### Identification of a crystal with the required minimum direct gap among crystals that contain aluminium

The minimum direct gap is calculated with SCAN in VASP 6.6.1 for one candidate at a time, until one of 15 crystals that contain aluminium gives 1.443 eV within 0.100 eV. The calculations were based on structures previously relaxed with r2SCAN. Known values of the mean atomic mass for all candidates are as follows.

```
candidate   structure  mean atomic mass (u)
ScAl2GaN4        P2/m                    28
YSc2Al2N5        C2/m                    30
Al2SiO5          C2/c                    20
Li4AlGa3O8         P1                    24
Al2InSb3         Imm2                    89
SrAlSnH          P3m1                    59
Y2Sc2AlN5        C2/m                    36
AlGaIn2N4         R3m                    48
LaAlO3           R-3c                    43
MgHfAl2O6         R32                    35
AlIn7As8        P-42m                    89
Al3Ga2As5         R3m                    60
TaAlO4         Cmc2_1                    45
AlB4As2P3         R3m                    31
TaAlAgIr        F-43m                   127
```

Among crystals that contain aluminium, a higher mean atomic mass has mostly been found together with a smaller minimum direct gap in earlier calculations, and the search is guided accordingly. For Al2InSb3, the first candidate, the minimum direct gap comes out as 0.980 eV. Too low. A lower mean atomic mass is chosen next, that of Al3Ga2As5 (60 u), which yields 1.279 eV. Since the value is too low, SrAlSnH is calculated next for its lower mean atomic mass of 59 u. The result is 1.377 eV. The crystal sought is thus identified after three runs.